The aim was to identify, among 15 crystals of space group Pmmm, a crystal whose density of states near the Fermi level is 1.23 states/eV per atom to within 0.03 states/eV per atom, with each candidate calculated in turn by LDA in FLEUR. The geometries were taken from earlier relaxations performed with PBEsol.

The following table lists the mean atomic mass, already known, for each of the candidates.

| candidate | mean atomic mass (u) |
|---|---|
| ZrTa2NbSi4 | 82 |
| Zr2TiNbN4 | 47 |
| AlCuAg | 66 |
| NaLaSi4 | 46 |
| FeCoPdPt | 104 |
| AlCuIr | 94 |
| AlNiCu | 50 |
| FeNiPt2 | 126 |
| CoCu2Pt | 95 |
| NbCoNiIr | 101 |
| Mn2Ni4PdPt | 81 |
| Fe2NiPt | 91 |
| HfTi3Si4 | 54 |
| AlCoCu | 50 |
| CaZn2SbN | 61 |

For crystals of space group Pmmm, earlier results indicate that the density of states near the Fermi level is mostly higher where the mean atomic mass is higher. We use this to guide the choice.

For the first candidate, Fe2NiPt, the calculation gives 0.76 states/eV per atom. Being too low, this led us to a candidate with a higher mean atomic mass, namely FeNiPt2 (126 u), for which the calculation gives 1.22 states/eV per atom. This matches the target of 1.23 states/eV per atom within the tolerance, so this crystal is the one in question.